For Mn3PtO (P-4m2), the aim is a mean nearest-neighbour distance of 2.1890 Å, within 0.0005 Å, and the quantity to be varied is the strain along [110] under uniaxial stress. The calculations were carried out at the r2SCAN level in VASP 6.6.1. Calculations are, however, available only at -0.8, 0, +0.8 and +1.6 %, so the answer must be drawn from these settings alone.

We begin at 0 %, which gives 2.1855 Å. It is known that stretching a crystal usually moves its atoms apart. As the result obtained so far is too low, the search moves accordingly to +1.6 %, where the value is 2.1889 Å. This falls within the tolerance, and the search concludes after two runs.